The question was at which pressure the band gap of Al5AgS8 (F-43m) reaches 1.514 eV, within 0.020 eV. It was answered by calculations with optB88-vdW in CP2K 2026.2. Before these calculations, the structures were relaxed with PBE. Only 0, 3, 6, 9 and 12 GPa are available as settings for these runs.

At 0 GPa, the first run gave 1.312 eV. Since the first run already used an extreme setting and its value came out too low, the search could only continue in one direction. The next run was made at 6 GPa, which gave 1.522 eV.

With this result the target of 1.514 eV is reached within the tolerance, and the search was ended after two runs. An interpolation between the runs places exactly 1.514 eV at about 5.77 GPa.